At which thickness of a hydrogen-capped film with (110) faces does SiGe (zinc blende) have an ionisation energy of 4.82 eV? We accept a deviation of 0.01 eV. The calculations use HSE06@PBE in GPAW. The crystal structures were relaxed beforehand with another method, PBE. You can run the calculation at 4, 9.9, 15.9 and 21.8 Å, but at no other setting.

First we calculate at 9.9 Å. This gives 4.91 eV. The value is too high. We do not yet know the direction. A second run at 4 Å gives 5.46 eV.

Wrong direction. We go to the other side, to 21.8 Å, and get 4.80 eV. The results at 9.9 Å and 21.8 Å bracket the target. Next we run at 15.9 Å, between the two. It gives 4.83 eV. That meets the target of 4.82 eV. No more runs are needed.